**Reaching a target density in HfTiSn2O6 (I4mm) through the pressure**

To find the pressure at which HfTiSn2O6 (I4mm) has a density of 7.454 g/cm³ (within 0.030 g/cm³), I ran PBEsol calculations in GPAW. Calculations can only be done at 0, 4, 8 and 12 GPa.

A first calculation at 0 GPa returns 7.043 g/cm³.

So far the value is too low. The next setting follows from the fact that pressure raises the density, which points to 4 GPa. Its result is 7.273 g/cm³.

The straight line through the two most recent points crosses the target at about 7.1 GPa. Running at 8 GPa, the nearest option, gives 7.455 g/cm³.

That meets the target within the tolerance, and the search ends there.